### Which biaxial strain in the (0001) plane brings the band gap of Ge3N4 (P31c) to a set value?

Which biaxial strain in the (0001) plane gives Ge3N4 (P31c) a band gap of 2.718 eV, to within 0.040 eV? Runs with LDA in CP2K settle the question. You start from structures that were already relaxed with r2SCAN. You can run the calculation only at -2, -1, 0, +1 and +2 %.

Run one uses 0 % and returns 2.389 eV. This lies too low. To learn which way the value moves, a second run at -1 % follows, giving 2.615 eV.

The direction is right and the step too small. A run at -2 %, further on, gives 2.804 eV. None of the available settings works. The results for -2 % and -1 % enclose the target of 2.718 eV, and both lie outside the tolerance. Of the two, -2 % comes closest with 2.804 eV. A linear estimate places the target at about -1.5 %.